# A search over biaxial strain in the (0001) plane for a given maximum zone-centre phonon frequency without LO shift in GaAlAs2 (P3m1)

We want to find the biaxial strain in the (0001) plane at which GaAlAs2 (P3m1) has a maximum zone-centre phonon frequency without LO shift of 360.0 cm⁻¹, within 1.0 cm⁻¹. The runs are done with PET-OMat-S, using UPET 0.3.1. The calculations are limited to a fixed set of settings, namely -2.4, -1.6, -0.8 and 0 %, and no values in between are available.

The first run, at 0 %, gives 345.5 cm⁻¹. The first run used a setting at one end of the available range, and its value came out too low. Only settings on one side remain, so the next run uses -1.6 %. It gives 357.6 cm⁻¹.

The step helped but fell short, so we push on to -2.4 %, which yields 362.8 cm⁻¹. Between the neighbouring settings -2.4 % and -1.6 % the result passes the target of 360.0 cm⁻¹, yet neither run falls within the tolerance. The best we have is -1.6 %, which gives 357.6 cm⁻¹. If we interpolate linearly, the target corresponds to about -1.97 %.